Using PBEsol in VASP, we searched for the biaxial strain in the (010) plane at which GeSn2Pb3 (Imm2) has a volume per atom of 36.48 Å³, within 0.10 Å³. Only 0, +1.5, +3 and +4.5 % are available as settings for the runs.

We started at 0 %. This gives 35.79 Å³. It is known that stretching a crystal usually gives it more volume. The result so far was too low, so the next setting was +1.5 %. This gave 36.47 Å³. This meets the target within the tolerance. The search required two runs.